Which of 9 crystals that contain oxygen has a minimum direct gap of 10.868 eV, within 0.200 eV? The minimum direct gap is calculated with G0W0@PBE in VASP 6.6.1, one candidate at a time. All crystal structures had been relaxed with r2SCAN+rVV10 before these calculations.

The mean atomic mass of each candidate, known beforehand, is listed below.

\begin{tabular}{lrr}
\hline
candidate & structure & mean atomic mass (u) \\
\hline
PbO & P4/nmm & 111.6 \\
MgH2O2 & P-3m1 & 11.7 \\
CO2 & rutile & 14.7 \\
Ge2OF2 & C2/m & 39.9 \\
GeO & P4/nmm & 44.3 \\
GeSnO2 & P4mm & 55.8 \\
CdH2O2 & P-3m1 & 29.3 \\
BaO & P4/nmm & 76.7 \\
Sn2OF2 & C2/m & 58.3 \\
\hline
\end{tabular}

The mean atomic mass serves as a guide here, since earlier results for crystals that contain oxygen show that a higher mean atomic mass mostly comes with a smaller minimum direct gap.

GeO comes first and gives 2.518 eV.

Since that is too low, CO2, with a lower mean atomic mass of 14.7 u, is next. Result: 10.973 eV.

This crystal matches the target value 10.868 eV, so the search stops after two runs.